This section searches 14 crystals of four elements for one whose minimum direct gap equals 0.5 eV, allowing a deviation of 0.1 eV. Each candidate is calculated separately in VASP 6.6.1 with PBE. Values of the volume per atom, obtained in earlier calculations, are available for all candidates and are given below.

| candidate | volume per atom (Å³) |
|---|---|
| CaHf2PbO6 (I-42m) | 13.606 |
| ScNb2AlO8 (Cm) | 13.042 |
| Sr2ScTaO6 (P4/mmm) | 13.655 |
| Li6BrClO2 (P4/mmm) | 12.199 |
| Al3Ga2As2P3 (R3m) | 21.930 |
| Mg2Zn5CdTe8 (R3m) | 31.548 |
| MgHfTa2O8 (C2) | 11.255 |
| K2NbSbO6 (Fm-3m) | 12.989 |
| Cs4NbInBr12 (R-3m) | 40.274 |
| Al3In2As3P2 (Cm) | 24.557 |
| LiTa2AuO6 (R3) | 11.892 |
| Zr2HfSiO8 (Cmm2) | 11.623 |
| AlGa3In4N8 (P-4) | 13.617 |
| Mg2Zn5CdS8 (R3m) | 21.590 |

The choice of candidates draws on earlier results for crystals of four elements, which indicate that a larger volume per atom mostly goes together with a smaller minimum direct gap.

Starting with Al3In2As3P2, the calculated minimum direct gap is 1.1 eV.

To lower the result, a candidate with a larger volume per atom is selected, namely Mg2Zn5CdTe8 (31.548 Å³). It yields 0.9 eV.

Since the result exceeds the target, the next candidate is chosen with a larger volume per atom. This is Cs4NbInBr12, with a volume per atom of 40.274 Å³, and its calculation yields 0.6 eV.

The deviation from the target lies within the tolerance. This crystal is accordingly the one sought, found after three runs.